### Screening films with (11-20) faces by electron affinity

I look among 9 films with (11-20) faces for one with an electron affinity of 4.7 eV within 0.1 eV, calculating each candidate in turn with optB88-vdW in CP2K 2026.2.

For each candidate, the band gap is available from earlier calculations:

| candidate | crystal structure | film | band gap (eV) |
|---|---|---|---|
| Y2ScAlO6(11-20) | – | 8 Å, O at the surface | 3.6 |
| Si2GeC(11-20) | P6_3mc | 6.9 Å | 0.5 |
| Y6Sc3Al3Se4O14(11-20) | – | 8 Å, Se at the surface | 2.4 |
| ZnCdTeSe(11-20) | R3m | 4.3 Å | 2.1 |
| RbLaS2(11-20) | R-3m | 8.5 Å | 2.4 |
| InAlSb2(11-20) | P3m1 | 4.5 Å | 1.5 |
| AlGaAsN(11-20) | P3m1 | 3.6 Å | 2.1 |
| ZnSiN2(11-20) | P3m1 | 4.6 Å | 1.1 |
| CdTe(11-20) | wurtzite | 11.5 Å | 1.4 |

Earlier results for films with (11-20) faces show that those with a larger band gap mostly have a smaller electron affinity. I used this to choose among the candidates.

I start with Y2ScAlO6(11-20), whose electron affinity comes out at 2.8 eV.

The last result falls short, so I turn to InAlSb2(11-20), whose band gap of 1.5 eV is smaller. This gives 3.8 eV.

That is too low, so I take a crystal with a smaller band gap next: ZnSiN2(11-20), with 1.1 eV. It gives 4.7 eV.

It matches the target of 4.7 eV, so the search ends with this crystal.